At which strain along [100] under uniaxial stress does the mean nearest-neighbour distance of HfVO4 (Cmmm) come to 1.988 Å, within 0.001 Å? I answered this with calculations using PBE in SIESTA. Only -0.8, 0, +0.8 and +1.6 % can be used as settings.

I started at 0 %, which gives 1.974 Å. At this point the result was too low. It is known that stretching a crystal usually moves its atoms apart, so the next run used +1.6 % and gave 1.987 Å. This is within the tolerance of the target, so I stopped the search here.